Which of 8 crystals that contain indium has a volume per atom of 29.9 Å³, within 0.2 Å³? We calculate the volume per atom for one candidate at a time with PET-OMat-S in UPET.

The mean atomic mass needs no new calculation. The values for all candidates are these:

```
candidate      structure  mean atomic mass (u)
GaIn4As5            Imm2                  90.4
InBi           CsCl type                 161.9
In2Au2SnSb           R3m                 144.0
AlIn6Sb4P3           R3m                  92.6
Ga2InSb2P           P3m1                  88.1
Zn2In2Se3S        P4/mmm                  78.7
Al2Ga3InAs4P2         P1                  61.6
LiInTl2Cl6         P-3m1                  74.3
```

Earlier results for crystals that contain indium show that those with a higher mean atomic mass mostly have a larger volume per atom, and we use this to guide the choice.

Zn2In2Se3S goes first, with a volume per atom of 21.9 Å³.

The value is too low. InBi has a higher mean atomic mass, namely 161.9 u, so it comes next, giving 29.8 Å³.

This is the crystal we were looking for, and the search ends here.